Finding the biaxial strain in the (001) plane at which WO3 (ReO3 type) reaches a target mean nearest-neighbour distance

Target: a mean nearest-neighbour distance of 1.8777 Å (tolerance 0.0020 Å) for WO3 (ReO3 type), to be reached by adjusting the biaxial strain in the (001) plane. Method AM05, code VASP 6.6.1. The choice of setting is restricted to -2, -1, 0, +1 and +2 %.

The search begins at 0 %, which gives 1.9042 Å.
The result so far is too high, and stretching a crystal usually moves its atoms apart. This points to -2 %. Result: 1.8772 Å.
That meets the target of 1.8777 Å. Search complete.
By interpolation, the setting for exactly 1.8777 Å is about -1.96 %.